This section determines the share of Si replaced by Ge at which the volume per atom of SiO2 (Fd-3m) reaches 21.21 Å³, within 0.20 Å³. The question is answered by calculations with PBE in VASP 6.6.1. Only the settings 0, 25, 50, 75 and 100 % are accessible to calculation.

The starting point is 50 %, which gives 19.20 Å³. This value is too low, and a single run does not indicate in which direction to proceed. A second run is therefore made at 0 %, giving 17.31 Å³. The previous step moved away from the target, so the search turns to 75 %, on the opposite side. This yields 20.22 Å³. Although the previous step moved toward the target, it fell short. The search continues further at 100 %, which yields 21.30 Å³. The target is thereby reached within the tolerance, and the search closes after four runs. Interpolation between the runs places the exact value of 21.21 Å³ at about 97.9 %.

All of the runs are collected below, in the sequence in which they were made.

| share replaced (%) | volume per atom (Å³) |
|---|---|
| 50 | 19.20 |
| 0 | 17.31 |
| 75 | 20.22 |
| 100 | 21.30 |